Calculations with PBEsol in Quantum ESPRESSO 7.5 were used to determine at which share of Na replaced by Li the band gap of NaI (rock salt) came to 3.555 eV, within 0.040 eV. Runs were possible at 0, 25, 75 and 100 % and at no intermediate or further settings.

Starting at 25 %, the first result was 3.681 eV. The value was too high. Since one run alone did not show which way to go, a second run followed at 75 %, giving 4.031 eV.

A straight line through the last two runs reached the target at about 7 %. The nearest available setting was 0 %, which gave 3.582 eV. The search was complete after three runs, with 3.582 eV at 0 % meeting the target of 3.555 eV.